The aim is the share of Mg replaced by Cd at which MgO (rock salt) has a longitudinal speed of sound of 4.8 km/s (tolerance 0.2 km/s). Runs were done with SevenNet-l3i5 in SevenNet. The setting can only take the values 0, 25, 50, 75 and 100 %.

At 75 % the result is 5.4 km/s. Too high. With a single point the direction is unknown, so a second run at 100 %: 4.9 km/s. That is within the tolerance of the target, so the search stops here after two runs.